The aim is to find the biaxial strain in the (001) plane at which the c-axis product of resistivity and mean free path of Cu (fcc) comes to 6.363 ×10⁻¹⁶ Ω m², within 0.010 ×10⁻¹⁶ Ω m², using PBEsol calculations in Elk. Calculations can be carried out only at the following settings: -1.6, -0.8, +0.8 and +1.6 %.

The search starts at −0.8 %, which gives 6.439 ×10⁻¹⁶ Ω m². A second run at +0.8 % is needed, as the value is too high and one point does not show the direction. It gives 6.579 ×10⁻¹⁶ Ω m². Next, a linear estimate through the last two runs gives about −1.67 %, so the run is made at −1.6 %, the nearest available. It gives 6.370 ×10⁻¹⁶ Ω m². This is within the tolerance of the target, and the search ends.